Here is a search problem. Which of these 13 crystals of space group P-6m2 has an elastic constant C12 of 88 GPa to within 8 GPa? We answer it with SevenNet 0.13.0 at the SevenNet-0 level, one candidate after another.

For each candidate, the mean nearest-neighbour distance is known from earlier calculations and is shown in the table.

```
candidate	mean nearest-neighbour distance (Å)
Ba2AuPtAs2	2.889
Co6WMo	2.495
MgIn2SnO6	2.053
Gd2GaAu2Sb	2.855
Ru8SiGe3	2.508
NiCuPt2	2.672
Ta2CO	2.234
Sc2AlInO6	2.016
NbRh6Mo	2.723
Ti4TeSe3	2.622
Ta2W3C5	2.223
Zr2V	2.860
Na6BiSb	3.154
```

For crystals of space group P-6m2, earlier results show the mean nearest-neighbour distance and the elastic constant C12 mostly moving in opposite directions, so a larger mean nearest-neighbour distance suggests a lower elastic constant C12. That guides our choice. We start with MgIn2SnO6, which gives 151 GPa. That's above the target. Next is Ta2CO, whose mean nearest-neighbour distance is larger at 2.234 Å, and it gives 139 GPa. Drawing a straight line through the last two points, we expect the target near a mean nearest-neighbour distance of 3.003 Å. The closest candidate left is Ba2AuPtAs2, at 2.889 Å. Its result is 62 GPa. A straight line through the last two results puts the target at a mean nearest-neighbour distance of about 2.668 Å. Of the remaining candidates, NiCuPt2 comes nearest (2.672 Å), and it gives 232 GPa. Using a linear estimate through the last two points, we aim for a mean nearest-neighbour distance of about 2.856 Å. That leads us to Gd2GaAu2Sb, with 2.855 Å, and the result is 107 GPa. A linear estimate from the last two results suggests a mean nearest-neighbour distance of roughly 2.883 Å. We take Zr2V, whose mean nearest-neighbour distance of 2.860 Å is nearest, and get 89 GPa. This crystal meets the target, and we have found it after six runs.